This search fixes the biaxial strain in the (001) plane for which CaGa4O7 (C2/c) reaches a band gap of 2.599 eV, give or take 0.010 eV. Calculations: PBE, the unnamed code. The only settings we can calculate are -2, -1, 0, +1 and +2 %.

At -2 % the calculation returns 2.651 eV.

The first run sits at an end of the available settings and comes out too high. That leaves settings on one side only. Next is -1 %, which gives 2.599 eV.

That is within the tolerance. The search takes two runs in total.